Finding a crystal with a wanted bulk modulus among crystals that contain tellurium

We search 15 crystals that contain tellurium for a bulk modulus of 51.05 GPa, within 1.00 GPa. Candidates are calculated one by one with PBEsol in VASP 6.6.1.

Each candidate's volume per atom, taken from earlier calculations:

```
candidate,structure,volume per atom (Å³)
AlCuTe2,Pmn2_1,27.060
Mg2TeSe,P-4m2,29.585
BaTe3,P-42_1m,33.369
Cd3HgTe3S,R3m,31.749
MgHg2Te3,P3m1,34.211
Zn4TeSeS2,Pm,22.117
Be2TeS,P-4m2,17.922
Zn2AlAgTe4,I-42m,28.948
Li3TlTeSe2,P4/mmm,25.906
LiAlTe2,I-42d,29.537
CsRbTeSe4,Cm,32.939
Hg3TeS2,P3m1,28.390
Li2Ga2TeO3,C2,17.123
K3LaY2Te6,C2/m,35.449
GaTe,rock salt,24.453
```

Earlier results for crystals that contain tellurium link the two properties: a larger volume per atom usually means a lower bulk modulus. We use this to choose. The first calculation, for AlCuTe2, gives a bulk modulus of 54.69 GPa. The result exceeds the target, so a larger volume per atom is needed. Zn2AlAgTe4 has 28.948 Å³ and gives 50.26 GPa. That matches the target of 51.05 GPa. The search ends here.